**Tuning the volume per atom of MgAlGaO4 (Imma) by biaxial strain in the (001) plane**

The aim is to find the biaxial strain in the (001) plane at which the volume per atom of MgAlGaO4 (Imma) reaches 9.862 Å³, within 0.020 Å³. This is determined with PBEsol calculations in VASP 6.6.1. Runs are available at -1.5, 0, +1.5 and +3 % and at no intermediate or further settings.

The first run, at +3 %, gives 10.207 Å³.

The result so far is too high. Since stretching a crystal usually gives it more volume, the next run used +1.5 %, which gave 10.103 Å³.

From the last two runs, a linear estimate gives roughly -2.0 %. The next run is therefore at -1.5 %, the nearest possible setting, and gives 9.856 Å³.

The result is within the tolerance, which ends the search. In total, three runs were needed.